**Matching a desired volume per atom within crystals of two elements**

The aim is to identify, from 14 crystals of two elements, a crystal whose volume per atom equals 9.9 Å³ with a tolerance of 0.9 Å³. Candidates are calculated one after another with PBEsol in VASP 6.6.1. Known values of the mean atomic mass for all candidates are summarised as follows.

| candidate | mean atomic mass (u) |
|---|---|
| SbAs (rock salt) | 98.3 |
| SnH2 (P2_1) | 40.2 |
| MoS (NiAs type) | 64.0 |
| AlP (CsCl type) | 29.0 |
| TiAl3 (Cu3Au type) | 32.2 |
| AgI (Imm2) | 117.4 |
| BP (rock salt) | 20.9 |
| ZnS (rock salt) | 48.7 |
| CoBr (P6/mmm) | 69.4 |
| TiO (zinc blende) | 31.9 |
| TiTe (R-3m) | 87.7 |
| Ta2Tl (cubic Laves) | 188.8 |
| MnO (rock salt) | 35.5 |
| PbTe (Imm2) | 167.4 |

The choice of candidates is guided by the observation, from earlier results for crystals of two elements, that a higher mean atomic mass tends to coincide with a larger volume per atom.

The initial calculation, for MoS, returns a volume per atom of 14.2 Å³.

As this exceeds the target, a crystal with a lower mean atomic mass is chosen next: MnO, with 35.5 u, which gives 10.3 Å³.

This crystal thus satisfies the target, and the search ends after two runs in total.